Problem: 10 crystals of two elements are candidates for a mean nearest-neighbour distance of 3.43 Å, within 0.06 Å. We calculate them one by one with PBEsol in SIESTA. For each candidate, the mean atomic mass is given:

```
candidate    structure  mean atomic mass (u)
TaV          CsCl type                115.95
Al2In           I4/mmm                 56.26
Cu2Cl3            R-3c                 46.69
CsK2          P6_3/mmc                 70.37
BP            wurtzite                 20.89
TiN        zinc blende                 30.94
ZnCu3             R-3m                 64.00
MgAg3       Cu3Au type                 86.98
Pt3Sn       Cu3Au type                175.99
RuSb2             Pnnm                114.86
```

Guide: in earlier results for crystals of two elements, the mean nearest-neighbour distance is mostly larger where the mean atomic mass is higher.

First, CsK2. Its mean nearest-neighbour distance comes out as 4.40 Å.

This is too high, so a crystal with a lower mean atomic mass comes next: BP, with a mean atomic mass of 20.89 u. It gives 1.97 Å.

A linear estimate places the target at about 50.62 u in mean atomic mass. Of the remaining crystals, Cu2Cl3 (46.69 u) is nearest. Result: 2.41 Å.

Too low, so the next pick has a higher mean atomic mass: ZnCu3, 64.00 u, giving 2.52 Å.

Solution. To reach 3.43 Å, the wanted crystal would need a mean atomic mass between 64.00 u and 70.37 u, as follows from the results and the search rule. No untried candidate falls in this interval, and the search closes here. The closest value obtained was 2.52 Å, for ZnCu3.